Crystals of space group Cm that contain nitrogen: locating a crystal by its density

Question: which of 14 crystals of space group Cm that contain nitrogen has a density of 3.20 g/cm³, within 0.30 g/cm³? Density was calculated one candidate at a time with PBEsol in Quantum ESPRESSO. For guidance, the known mean atomic mass of every candidate is listed below.

| candidate | mean atomic mass (u) |
|---|---|
| MgHfAl4N6 | 32.90 |
| Al2Ga2PN3 | 33.30 |
| Ta2Nb2N5 | 68.64 |
| YSc2Al3N6 | 28.65 |
| ZrTa3Nb2N3 | 95.77 |
| AlGa2P2N | 40.40 |
| AlGa2In3N6 | 49.58 |
| Zr7HfC3N5 | 57.70 |
| Sc2Al3GaN6 | 27.05 |
| TaNbCN | 74.97 |
| Nb3AlC2N2 | 44.72 |
| Sc2AlInN4 | 35.97 |
| W3Mo5N8 | 71.46 |
| Al3BN4 | 18.47 |

Among crystals of space group Cm that contain nitrogen, a higher mean atomic mass has mostly gone with a higher density in earlier results, so the search uses that. The first run, for W3Mo5N8, gives 12.02 g/cm³. Too high, so next a crystal with a lower mean atomic mass: Al3BN4 (18.47 u), which gives 3.29 g/cm³. This crystal meets the target within the tolerance. Total: two runs.